Finding the biaxial strain in the (110) plane that gives PbS (rock salt) a chosen density

At what biaxial strain in the (110) plane does the density of PbS (rock salt) come to 7.721 g/cm³, within 0.009 g/cm³? I answered this with PBEsol calculations in Quantum ESPRESSO. In practice, runs were possible at the following settings and no others: -0.5, 0, +0.5 and +1 %.

The search began with a run at +0.5 %, giving 7.700 g/cm³. It is known that stretching a crystal usually lowers its density. As the result up to this point was too low, this pointed towards -0.5 %, which gave 7.796 g/cm³. The target lies between the results at -0.5 % and +0.5 %, so the next run was at 0 %, between the two. It gives 7.747 g/cm³. Although 7.721 g/cm³ falls between the results for the adjacent settings 0 % and +0.5 %, neither result is within the tolerance, so no suitable setting was found. The best available is +0.5 %, which gives 7.700 g/cm³. A linear estimate between the two places the target at about +0.28 %.